The question is at which biaxial strain in its plane the minimum direct gap of MoSeS (single layer) reaches 1.497 eV, within 0.010 eV. I answered it with PBE calculations in GPAW. The runs are limited to 0, +0.5, +1 and +2 %.

Starting at 0 %, I got 1.556 eV. Since the first run already used a setting at the end of the range, there was nowhere to go but back. Its value had been too high. I moved to +1 %. That run gives 1.455 eV.

The linear estimate from the last two runs is about +0.58 %. I used +0.5 %, the closest setting, and got 1.504 eV. That is within the tolerance, so the search stops here.